### Finding the thickness of a film with (110) faces that gives HfSiO4 (I4_1/amd) the right band gap

The aim here is to find the thickness of a film with (110) faces at which the band gap of HfSiO4 (I4_1/amd) reaches 6.935 eV, within 0.030 eV. Calculations with PBE0@PBE in GPAW provide the answer. Before these calculations, the crystal structures had been relaxed with a different method, PBE. Runs are available at 4.7, 7, 9.4 and 11.7 Å and at no other settings.

Starting at 7 Å, the calculation returns 6.738 eV. That is too low, but a single run does not reveal which way to go, so a second run follows at 4.7 Å. It gives 6.453 eV. That moved away from the target, so the search turns around and tries 11.7 Å on the other side, obtaining 7.042 eV. The runs at 7 Å and 11.7 Å fall on either side of the target, so the next one goes to 9.4 Å, between them, giving 6.944 eV. This result is close enough to the target of 6.935 eV, and the search stops.